This section searches 10 crystals of space group R-3c that contain phosphorus for one with a volume per atom of 21.8 Å³. A deviation of 0.4 Å³ is allowed. Each candidate is calculated separately with PBE in VASP. The mean atomic mass is already known for every candidate. It is listed in the table below.

| candidate | mean atomic mass (u) |
|---|---|
| P | 30.97 |
| In3P2 | 81.28 |
| LiPS3 | 26.82 |
| Ga2P3 | 46.47 |
| Ga3P2 | 54.22 |
| Be3P | 14.50 |
| In2P3 | 64.51 |
| As3P2 | 57.34 |
| Bi3P2 | 137.78 |
| Cd2P3 | 63.55 |

Earlier results for crystals of space group R-3c that contain phosphorus show a trend. Those with a higher mean atomic mass mostly have a larger volume per atom. We use this to guide the choice.

The first crystal to be calculated is In3P2. It gives 26.5 Å³. This result is too high. So the next candidate should have a lower mean atomic mass. I chose Ga2P3, with a mean atomic mass of 46.47 u. It gives 20.8 Å³. Following a linear estimate, the target should lie at a mean atomic mass of about 52.58 u. No remaining crystal is closer to this than Ga3P2, at 54.22 u. Its result is 20.4 Å³. The result for Ga3P2 is further from the target than before. The rule of thumb predicted the opposite. So the mean atomic mass does not explain everything. The search continues from here. Since the value is too low, the search moves to a higher mean atomic mass. The next candidate is Cd2P3, with 63.55 u. It gives 21.7 Å³. This crystal meets the target. No further candidates need to be checked.